The aim is the biaxial strain in the (001) plane giving CaF2 (rutile) a mean nearest-neighbour distance of 2.2906 Å, within 0.0010 Å, found by PW91 calculations in SIESTA. The computed data cover only the settings 0, +1.2, +2.4 and +3.6 %.

Run one, at +2.4 %, gives 2.2886 Å.

The value so far is too low. Since stretching a crystal usually moves its atoms apart, the next run uses +3.6 %, which gives 2.2910 Å.

This is within the tolerance of the target, and the search ends.

The exact target of 2.2906 Å corresponds, by interpolation, to about +3.40 %.